Sought: the biaxial strain in the (10-10) plane that gives CdTe (wurtzite) a density of 5.87 g/cm³, within 0.01 g/cm³. All runs were made with LDA in CP2K 2026.2. No settings other than 0, +1, +2 and +3 % were considered in the calculations.

At 0 %, the first run yields 5.94 g/cm³. The next run used +2 %, which gave 5.82 g/cm³. This setting was chosen on the side indicated by physics, since stretching a crystal usually lowers its density and the preceding value was too high. A linear estimate through the last two results gives about +1.2 %. The closest available setting, +1 %, is used next and yields 5.88 g/cm³. The deviation from the target is within the tolerance. The search was therefore closed.